For LiGaS2 (P-3m1), what thickness of a film with (10-10) faces gives an electron affinity of 4.59 eV within 0.01 eV? Calculations with PBE+D3(BJ), done in GPAW 26.7.0, will tell us. Keep in mind that a different method, PBEsol, was used to relax the crystal structures before these calculations were done. Keep in mind that the search is limited to the settings 9.2, 12.2, 15.3 and 18.3 Å, because runs can only be carried out at these.

At 18.3 Å, the starting point, the calculation yields 4.82 eV.

With the starting setting at one extreme and its result too high, the remaining options all lay in one direction. Following that direction, 15.3 Å was run next and gave 4.79 eV.

Since the last step helped but did not reach the target, we take 12.2 Å, further along, and get 4.71 eV.

We moved in the right direction but stopped short of the target. Going on to 9.2 Å gives 4.59 eV.

The value is within the tolerance, which completes the search after four runs.